### Finding a crystal with a set density among crystals that contain nickel

Runs with PBE in SIESTA are used to find a crystal with a density of 8.5 g/cm³, within 0.3 g/cm³. There are 16 crystals that contain nickel to choose from, and they are calculated one at a time. Each candidate appears below with its known mean atomic mass.

<table>
<tr><th>candidate</th><th>structure</th><th>mean atomic mass (u)</th></tr>
<tr><td>Ni5Ge3</td><td>C2/c</td><td>64</td></tr>
<tr><td>NiPtGe</td><td>Pm</td><td>109</td></tr>
<tr><td>La2NiO4</td><td>I4/mmm</td><td>57</td></tr>
<tr><td>ZnNi2O4</td><td>Imma</td><td>35</td></tr>
<tr><td>Li2NiH4</td><td>I4/mmm</td><td>11</td></tr>
<tr><td>NiCu6</td><td>C2/m</td><td>63</td></tr>
<tr><td>NiAuSn2</td><td>P-3m1</td><td>123</td></tr>
<tr><td>CoNiIrSi6</td><td>I4mm</td><td>53</td></tr>
<tr><td>Ni2Pt4Ge3</td><td>Amm2</td><td>124</td></tr>
<tr><td>HfNi2</td><td>I4/mmm</td><td>99</td></tr>
<tr><td>Co3NiTe4</td><td>P2/m</td><td>93</td></tr>
<tr><td>HfTiNi6</td><td>P-6m2</td><td>72</td></tr>
<tr><td>NiPd2PtGe4</td><td>Pm</td><td>95</td></tr>
<tr><td>Al2GaNi4Ge</td><td>P4/mmm</td><td>54</td></tr>
<tr><td>LiNi2Sn</td><td>Heusler</td><td>61</td></tr>
<tr><td>TiNiPt</td><td>Imm2</td><td>101</td></tr>
</table>

Within crystals that contain nickel, the density is mostly higher where the mean atomic mass is higher. This rule from earlier results directs the search. A first calculation for TiNiPt yields a density of 11.9 g/cm³. The result is too high. So the search turns to a lower mean atomic mass. The choice is Ni5Ge3, at 64 u. Its result is 8.4 g/cm³. The target of 8.5 g/cm³ is reached within the tolerance. This crystal is the answer, found after two runs.